## Searching crystals of space group C2 for a given Young's modulus

I wanted one of 10 crystals of space group C2 with a Young's modulus of 128.4 GPa, within 4.0 GPa. The candidates were calculated one by one with PET-MAD-S 1.6 in UPET. Earlier calculations give the following volume per atom for the candidates:

| candidate | volume per atom (Å³) |
|---|---|
| CdCu2SnSe2S2 | 22.8 |
| In2Cu2SeS3 | 22.0 |
| Cd2Ge2As3P | 24.5 |
| In2Ag2TeS3 | 26.6 |
| Zn2Al3InSe8 | 24.9 |
| In2Ag2SeS3 | 25.3 |
| Re2N3F3 | 12.7 |
| In2Au2SeS3 | 25.1 |
| Ta2Nb2PN3 | 12.2 |
| Ga3In4As7 | 25.9 |

For crystals of space group C2, earlier results suggest that those with a larger volume per atom mostly have a lower Young's modulus. That helps narrow down which candidate to try.

The first calculation is for Zn2Al3InSe8. It gives 63.7 GPa. The value falls short, so the search moves to a smaller volume per atom. In2Cu2SeS3, with 22.0 Å³, comes out at 62.6 GPa. In2Cu2SeS3 went in the opposite direction to what the volume per atom suggested, so the volume per atom is only a rough guide. Since the result is below the target, I picked a crystal with a smaller volume per atom, Re2N3F3 with 12.7 Å³, and got 129.8 GPa. This one meets the target of 128.4 GPa, so the search ends here after three runs.